### Searching crystals of space group Cm for a given effective electron mass

Task: among 11 crystals of space group Cm, identify one whose effective electron mass is 0.836 mₑ to within 0.030 mₑ. The effective electron mass is obtained with GLLB-SC calculations in GPAW, one crystal at a time. Structural relaxation had been carried out beforehand with r2SCAN.

Earlier calculations give the minimum direct gap of each candidate, listed below.

```
candidate	minimum direct gap (eV)
Y2Sc3Al3N8	2.732
ZnCd3Te2Se2	1.110
ZrHfTi2O8	5.226
BaMgBr2F2	7.308
Ga5InN6	2.258
ZnCd5SeS5	2.179
MgZnCd2Te4	2.000
Zn2BeHg3Te6	0.540
ScAl3N4	5.954
Al3B5N8	5.576
CaMg2CdSe4	3.720
```

Among crystals of space group Cm, a larger minimum direct gap has mostly gone with a larger effective electron mass in earlier results, and we use this to choose.

The calculation for Y2Sc3Al3N8, taken first, gives 0.556 mₑ.

Too low. We therefore take CaMg2CdSe4, whose minimum direct gap is larger (3.720 eV), and obtain 0.242 mₑ.

For CaMg2CdSe4 the value moved the wrong way, so the minimum direct gap is clearly not the only factor. The search carries on. Since the value falls short of the target, we choose a larger minimum direct gap: BaMgBr2F2 (7.308 eV), which gives 0.849 mₑ.

This is the crystal we were looking for, so the search ends here.